Which biaxial strain in the (0001) plane gives FeSe (NiAs type) an in-plane stress of -1.34 GPa, within 0.20 GPa? Runs with PBE in VASP 6.6.1 are used to find it. Runs are available only at -1.5, -0.75, +0.75 and +1.5 %.

The search starts at +1.5 %. The result is 2.18 GPa. The last result was too high. The next setting was chosen on the side indicated by a known effect. That effect is that more stretching needs more tensile stress. With +0.75 %, the value is 1.13 GPa.

From a straight line through the last two runs, the target lies at about -1.01 %. At -0.75 %, the nearest setting, the result is -1.21 GPa. The target of -1.34 GPa is reached within the tolerance. The search ends here after three runs.